Goal: find which of 9 films that contain phosphorus has an ionisation energy of 5.33 eV, within 0.02 eV. We calculate the ionisation energy one candidate at a time with PBE in VASP. Earlier calculations supply the mean nearest-neighbour distance of the candidates. They appear in the following table.

| candidate | crystal structure | film | mean nearest-neighbour distance (Å) |
|---|---|---|---|
| GaIn2AsP2(100) | Imm2 | 4.2 Å | 2.419 |
| In2SbP(11-20) | P3m1 | 8.9 Å | 2.629 |
| AlIn2AsP2(11-20) | P3m1 | 6.2 Å | 2.477 |
| Al5As2P3(100) | – | 8 Å, As at the surface | 2.371 |
| AlGa4P5(100) | Imm2 | 7.8 Å | 2.354 |
| In3SbP2(11-20) | P3m1 | 4.4 Å | 2.572 |
| B3SbP2(11-20) | P3m1 | 6.8 Å | 1.977 |
| In5As2P2N(11-20) | R3m | 8.3 Å | 2.454 |
| In5SbAs2P2(100) | Imm2 | 6.6 Å | 2.628 |

Earlier results for films that contain phosphorus show that those with a larger mean nearest-neighbour distance mostly have a lower ionisation energy. This guides the choice of candidates. In2SbP(11-20) goes first, with an ionisation energy of 4.94 eV. Too low. We pick Al5As2P3(100) with a smaller mean nearest-neighbour distance of 2.371 Å and obtain 5.60 eV. The linear estimate from the last two results points to a mean nearest-neighbour distance near 2.477 Å. The closest remaining candidate is AlIn2AsP2(11-20), at 2.477 Å. Result: 5.32 eV. This crystal is the one the search looks for, so it stops here.